## Target median optical transition energy for Ta2ZnO6 (P4_2/mnm): search over biaxial strain in the (100) plane

For Ta2ZnO6 (P4_2/mnm), the biaxial strain in the (100) plane is varied until the median optical transition energy comes to 6.199 eV within 0.004 eV. Runs use VASP with PBEsol. Only the settings 0, +0.5, +1 and +1.5 % are available for runs.

The first run, at +0.5 %, gives 6.229 eV. To find the direction from a result that is too high, a second run is made at +1.5 %, giving 6.165 eV. From a straight line through the last two results, the target lies near +0.97 %. At +1 %, the closest available setting, the result is 6.198 eV. This meets the target 6.199 eV within the tolerance. The search ends here, after three runs.